At what pressure does the minimum direct gap of Ge4Se3S (Pm) reach 0.78 eV, within 0.01 eV? Calculations with LDA in GPAW 26.7.0 with local orbitals answer this. rev-vdW-DF2 was used for the relaxation that preceded these calculations. The available settings are 0, 1, 2, 3 and 4 GPa. No others can be computed.

We start at 0 GPa and get 0.94 eV. The value from the first run is too high. That run used an extreme setting, so every remaining setting lies on one side. We try 1 GPa next and get 0.88 eV. Assuming a straight line through the last two runs, the target falls at about 2.7 GPa. The nearest setting, 3 GPa, gives 0.78 eV. Close enough to the target of 0.78 eV. The search ends after three runs.

The runs, in the order they were carried out, are collected here.

```
pressure (GPa)	minimum direct gap (eV)
0	0.94
1	0.88
3	0.78
```